**Search over thickness of a film with (010) faces for a target electron affinity of SrW2O6 (C2/m)**

At which thickness of a film with (010) faces does the electron affinity of SrW2O6 (C2/m) come to 4.5 eV, to within 0.1 eV? Calculations with LDA in SIESTA are used to find out. Calculations are available only at the following settings: 4.4, 8.8, 13.2 and 17.6 Å.

At 13.2 Å, the calculated value is 4.7 eV.

The result exceeds the target. A second run at 8.8 Å, needed to establish the direction, yields 4.5 eV. The deviation from the target is within the tolerance, which ends the search.